## A screen of crystals that contain iridium by basal-plane phonon-limited resistivity at 300 K

The target is a basal-plane phonon-limited resistivity at 300 K of 12.81 μΩ cm, within 0.50 μΩ cm. There are 12 crystals that contain iridium to choose from. Candidates are calculated one by one, using r2SCAN in the unnamed code.

The table below shows the Fermi velocity for each candidate. These values come from earlier calculations.

```
candidate,mean Fermi velocity (×10⁵ m/s)
Ir3Mo (P-6m2),4.898
IrW (P4/mmm),8.431
AlGaIr2 (P4/mmm),3.608
Al2CuIr (P4/mmm),7.402
CuIr (WC type),3.088
NbPtIrRu (P4mm),4.357
TiIr3 (I4/mmm),4.000
CuIr3 (P-6m2),4.176
IrRu (WC type),5.694
IrRu (P4/mmm),7.128
PtIr3 (P-6m2),4.309
PdIrO2 (R-3m),4.194
```

Earlier results cover crystals that contain iridium. In them, the basal-plane phonon-limited resistivity at 300 K is mostly lower where the Fermi velocity is higher. This helps decide which candidate to try. The first candidate is Al2CuIr. Its basal-plane phonon-limited resistivity at 300 K comes out at 11.28 μΩ cm. Too low. The next candidate needs a lower Fermi velocity. That is IrRu (WC type), at 5.694 ×10⁵ m/s. Its result is 8.92 μΩ cm. Against the rule of thumb, IrRu (WC type) moved the result away from the target. The Fermi velocity is not the only factor. The search continues. To raise the result, a candidate with a lower Fermi velocity is needed, and NbPtIrRu (4.357 ×10⁵ m/s) is calculated next, giving 12.99 μΩ cm. That is close enough to 12.81 μΩ cm. So this crystal is the answer. It took three runs.